Question: which biaxial strain in the (0001) plane brings the band gap of ScGaIn2O6 (R3) to 2.338 eV, within 0.007 eV? Method: PBE in the unnamed code. No setting other than -3.6, -2.4, -1.2 and 0 % is open for a run.

First run: 2.235 eV at 0 %. The search began at the end of the range. That first value was too low. So the remaining settings all lie on one side. Next comes −1.2 %, which gives 2.334 eV. The search ends here, after two runs. The result is within the tolerance.